Target: a minimum direct gap of 6.051 eV within 0.200 eV. Candidates: 11 crystals of three elements. Calculations: TASK, GPAW, one at a time. Structural relaxation was done separately, with PBE. Known in advance, the mean atomic mass of every candidate:

```
candidate     structure  mean atomic mass (u)
KAlO2             Fd-3m                    25
ZrCoAs     half-Heusler                    75
Ca2SeS            P-6m2                    48
Ga2AsP            P-4m2                    61
ZrCoP      half-Heusler                    60
ScBN2              P3m1                    21
GaAlAs2             R3m                    62
PbTiO3             Amm2                    61
GaInTe2            I222                   110
ZnCdSe2           P-4m2                    84
AlBN2              P3m1                    16
```

Earlier results for crystals of three elements show that those with a higher mean atomic mass mostly have a smaller minimum direct gap. This guides the choice among the candidates.

1. Run 1, Ca2SeS: 4.641 eV.
2. Too low. Next candidate, lower in mean atomic mass: KAlO2 (25 u), with 5.979 eV.

This meets the target of 6.051 eV, so the search ends with this crystal.